**A screen of point defects in crystals that contain oxygen for a chosen maximum gap near the Fermi level**

The task is to find, among 8 point defects in crystals that contain oxygen, a crystal whose maximum gap near the Fermi level is 3.6 eV, within 0.1 eV. Each candidate is calculated in turn with PBEsol+U as implemented in SIESTA 5.4.2. Earlier calculations provide the change in volume per atom for every candidate. These values are collected below.

```
candidate	crystal structure	defect	change in volume (%)
Li2Ti6O13	C2/m	3.85% N	0.48
TiO2	I4_1/amd	In-doped, +2.4% biaxial strain in the (001) plane, cell of 24 atoms	3.69
ZrHf2TiO8	Pmm2	6.25% N	0.80
InCuO2	P6_3/mmc	Cd-doped, cell of 32 atoms	0.25
CdTiO3	R-3	8.33% N	0.81
Li4H3BrO3	P2_1/m	12.5% Co	-1.04
ZnSnO3	R-3	Nb-doped, cell of 40 atoms	0.43
CsCuO2	Cmcm	12.5% Zn	0.39
```

In point defects in crystals that contain oxygen, as earlier results show, those with a larger change in volume per atom mostly also have a larger maximum gap near the Fermi level. The search is directed accordingly.

A first calculation for CsCuO2 with 12.5% Zn yields 0.7 eV. Since the result is too low, the next candidate should have a larger change in volume per atom. We choose CdTiO3 with 8.33% N, with 0.81 %, and obtain 2.2 eV. The value falls short of the target, so we turn to a larger change in volume per atom and calculate In-doped TiO2 (3.69 %), which yields 3.6 eV. This value agrees with the target of 3.6 eV within the tolerance, so this crystal is the one looked for.